## Searching crystals of three elements for a target minimum optical phonon frequency

The target is a minimum optical phonon frequency of 48.58 cm⁻¹, within 4.00 cm⁻¹. There are 14 crystals of three elements to choose from. Candidates are calculated one by one, using SevenNet-0 in SevenNet 0.13.0.

We start from known values. Earlier calculations give the bulk modulus of all candidates, listed here.

```
candidate  structure  bulk modulus (GPa)
ZrGeO4        P4/nbm                 223
Ta2NbP3         Amm2                 176
EuPbTe2         R-3m                  33
EuAlGa3         I4mm                  51
Cd2SeS         P-4m2                  47
ScVGe4          F222                 105
TaNb2C3        P-3m1                 295
Mg2Zn3O5        Imm2                 123
Ga3InSb4        Amm2                  39
Hg5Se2S3          Cm                  45
Al2WMo5        P-4m2                 247
Hf3MoN4        P-6m2                 264
Ti3WO8          C222                 162
Zn5Co3Ru2      P-6m2                 109
```

For crystals of three elements, earlier results link two properties. When the bulk modulus is higher, the minimum optical phonon frequency is mostly higher. The search follows this trend.

The first candidate is Mg2Zn3O5. Its minimum optical phonon frequency comes out at 85.50 cm⁻¹. This lies above the target. A lower bulk modulus should help. Ga3InSb4 is taken next, with a bulk modulus of 39 GPa. The result is 41.59 cm⁻¹. Use a straight line through the two latest results. It suggests a bulk modulus of about 52 GPa. The nearest candidate left is EuAlGa3, at 51 GPa. It gives 46.37 cm⁻¹. The search ends here. This crystal is the one sought.